## Finding the pressure at which HfSiC2 (P6_3mc) reaches a chosen lattice parameter a

In this example we ask at which pressure the lattice parameter a of HfSiC2 (P6_3mc) reaches 3.317 Å, within 0.003 Å. We answer the question with calculations using PET-OMAD-S in UPET 0.3.1. The calculations can be carried out only at the following settings: 0, 2.5, 5, 7.5 and 10 GPa.

The first run, at 0 GPa, gives 3.334 Å. Our result is too high, and we use what is known to decide the next step. As pressure usually shortens the lattice parameters, the appropriate setting is 5 GPa. With it we obtain 3.303 Å. Assuming a straight line through the two most recent points, we expect the target at about 2.7 GPa. The run at 2.5 GPa, the nearest available setting, gives 3.318 Å. The value agrees with the target of 3.317 Å within the tolerance, which concludes the search after three runs.

All of the calculations described above are gathered below, listed in the order in which they were made.

| pressure (GPa) | a (Å) |
|---|---|
| 0 | 3.334 |
| 5 | 3.303 |
| 2.5 | 3.318 |